Which of the crystals that contain aluminium has the wanted effective hole mass

Which of 14 crystals that contain aluminium has an effective hole mass of 1.557 mₑ, within 0.050 mₑ? The effective hole mass is calculated with PBE in CP2K, one candidate at a time. All structures come from an earlier relaxation with PBEsol. For each candidate, the band gap is known from earlier calculations. The table shows these values.

```
candidate          band gap (eV)
Ga3AlAs4 (Pm)               0.72
AlCuSn2P4 (I-4)             0.75
Al2Ga5InAs8 (Pm)            0.49
Al4InAs3P2 (R3m)            0.84
AlGa2In3N6 (P3m1)           0.51
AlBO3 (R-3c)                5.89
YAl2InO6 (R3)               3.44
LaScAlInO6 (I-4)            1.98
ScAlGaN3 (I4mm)             0.81
Al5As4P (R3m)               1.41
LaScAl2O6 (Fm-3m)           1.76
Al2InAs3 (Cm)               1.10
ScAlGaInS6 (R3)             1.24
AlGa3In2N6 (P1)             1.39
```

For crystals that contain aluminium, band gap and effective hole mass mostly rise together in earlier results. A larger band gap thus points to a larger effective hole mass. This rule is limited to crystals that contain aluminium. The search begins with ScAlGaInS6. The result is 0.922 mₑ. Below target. We move to a larger band gap and calculate YAl2InO6, at 3.44 eV. This gives 1.586 mₑ. This crystal meets the target. No further candidates are needed.